For SrGa2 (P6/mmm), the maximum zone-centre phonon frequency without LO shift is to be brought to 222 cm⁻¹, within 1 cm⁻¹, by choice of strain along [1-100] under uniaxial stress. Each run is a calculation with PBEsol in VASP. Admissible settings: 0, +1.5, +3 and +4.5 %. No intermediate values can be computed.

First run: 0 %, result 225 cm⁻¹.

The first run used a setting at one end of the range, and its value was too high. Only settings on one side remain, so the next run uses +1.5 %. It gives 222 cm⁻¹.

The tolerance is met, so no further run is needed.